## Locating the biaxial strain in the (11-20) plane at which AuSn (NiAs type) reaches a target maximum zone-centre phonon frequency without LO shift

Using CP2K with PBEsol, we locate the biaxial strain in the (11-20) plane at which AuSn (NiAs type) reaches a maximum zone-centre phonon frequency without LO shift of 212.35 cm⁻¹ to within 2.00 cm⁻¹. The available settings are limited to -4.5, -3, -1.5 and 0 %.

The first run, at 0 %, gives 161.94 cm⁻¹. The result at the extreme setting lies below the target, which leaves settings on a single side. Of these, −3 % is the next to run, and it returns 194.06 cm⁻¹. The last two runs define a straight line that meets the target at about −4.7 %. We therefore calculate at −4.5 %, the nearest option, which gives 211.47 cm⁻¹. This lies within the tolerance of the target, and the search ends here.